### Screening crystals of space group I2_12_12_1 for a target effective electron mass

The task is to find which of 10 crystals of space group I2_12_12_1 has an effective electron mass of 0.088 mₑ, within 0.010 mₑ. The effective electron mass is calculated for one candidate at a time with PBE in VASP. The band gap of each candidate is known from earlier calculations and is listed below.

```json
[
  {"candidate": "LiInTeSe", "band gap (eV)": 1.4},
  {"candidate": "GaCuPCl", "band gap (eV)": 0.9},
  {"candidate": "MgGeAsP", "band gap (eV)": 1.0},
  {"candidate": "MgZnGeO4", "band gap (eV)": 2.5},
  {"candidate": "SiTeS", "band gap (eV)": 1.2},
  {"candidate": "LiGaSeS", "band gap (eV)": 2.5},
  {"candidate": "ZnGeAsP", "band gap (eV)": 0.6},
  {"candidate": "AlGaSbP", "band gap (eV)": 0.4},
  {"candidate": "HfSnS4", "band gap (eV)": 0.5},
  {"candidate": "AlGaSbAs", "band gap (eV)": 0.5}
]
```

Within crystals of space group I2_12_12_1, earlier results associate a larger band gap mostly with a larger effective electron mass, which guides the choice. Starting with LiInTeSe, the calculated effective electron mass is 0.207 mₑ. Since the value exceeds the target, the search moves to a smaller band gap and takes GaCuPCl (0.9 eV). Its result is 0.187 mₑ. With the value too high, the next choice is AlGaSbP, whose band gap of 0.4 eV is smaller. The calculation gives 0.086 mₑ. With this result the target of 0.088 mₑ is met within the tolerance, and the search among the crystals ends here.